Screening crystals of space group I-42m that contain oxygen for a target band gap

We looked for a crystal with a band gap of 2.308 eV, give or take 0.100 eV, among 10 crystals of space group I-42m that contain oxygen. Candidates were calculated one by one with RPBE in GPAW 26.7.0. The structures used here come from an earlier relaxation with PBEsol. For each candidate, the mean atomic mass is already available:

| candidate | mean atomic mass (u) |
|---|---|
| ScZr2AgO6 | 43.1 |
| RbLaSn2O6 | 55.8 |
| LiScZr2O6 | 33.0 |
| NaScZr2O6 | 34.6 |
| NaLaSn2O6 | 49.5 |
| CsLaSn2O6 | 60.5 |
| AgIO4 | 49.8 |
| LiLaSn2O6 | 47.9 |
| KLaZr2O6 | 45.6 |
| ScZr2CuO6 | 38.7 |

For crystals of space group I-42m that contain oxygen, earlier results point to a rule: a higher mean atomic mass usually means a smaller band gap. That guides the choice of candidates.

The search begins with NaLaSn2O6, at 2.175 eV.

Too low. We move to a lower mean atomic mass and try LiLaSn2O6 (47.9 u), which gives 2.373 eV.

That fits, so the search stops with this crystal.